Finding the biaxial strain in the (0001) plane at which GaIn3O6 (R3) reaches a target volume per atom

Goal: find the biaxial strain in the (0001) plane that gives GaIn3O6 (R3) a volume per atom of 12.51 Å³, to within 0.02 Å³. Method: PET-OMat-S in UPET. The setting is limited to a fixed set. It can take -1.5, -0.75, 0, +0.75 and +1.5 %, and nothing in between.

Starting at +1.5 % gives 12.61 Å³. The current result is too high. We know that stretching a crystal usually gives it more volume. So we move to +0.75 %. The result there is 12.51 Å³. The result lies within the tolerance, so the search is over.